Biaxial strain in its plane needed for a chosen film height in Ga2Sb4Te3Se6 (single layer)

Target: a film height of 8.5 Å for Ga2Sb4Te3Se6 (single layer), within 0.1 Å. Setting: biaxial strain in its plane. Method: PBE in GPAW 26.7.0. The available settings are limited to 0, +1, +2 and +4 %.

Run one is at 0 % and comes out at 8.9 Å.

Run one used an extreme setting, and its value was too high. That leaves settings on one side only, and +1 % comes next, giving 8.8 Å.

A straight line through the last two runs reaches the target at about +4.0 %. The nearest available setting is +4 %, which gives 8.0 Å.

Using a straight line through the two latest runs, the estimate is about +2.1 %. The nearest setting available is +2 %. Result: 8.5 Å.

This is close enough to 8.5 Å, and the search ends.